To find the share of Sc replaced by Hf that brings the density of states near the Fermi level of ScN (rock salt) to 0.032 states/eV per atom (tolerance 0.010 states/eV per atom), we ran a series of LAK calculations in VASP 6.6.1. Each structure had been relaxed with r2SCAN before the present calculations. Only the settings 0, 3.7, 6.25 and 12.5 % are accessible in the present set of runs.

Our initial setting of 6.25 % gives 0.075 states/eV per atom. This is too high. Since one run does not show which direction to take, a second run was made at 3.7 %, giving 0.062 states/eV per atom.

The last step went in the right direction but not far enough, so we continued to 0 %, which gives 0.009 states/eV per atom. No setting reached the target of 0.032 states/eV per atom. The neighbouring settings 0 % and 3.7 % bracket it, but neither result lies within the tolerance. The closest is 0 %, with 0.009 states/eV per atom, and linear interpolation between the two results places the target at about 1.6 %.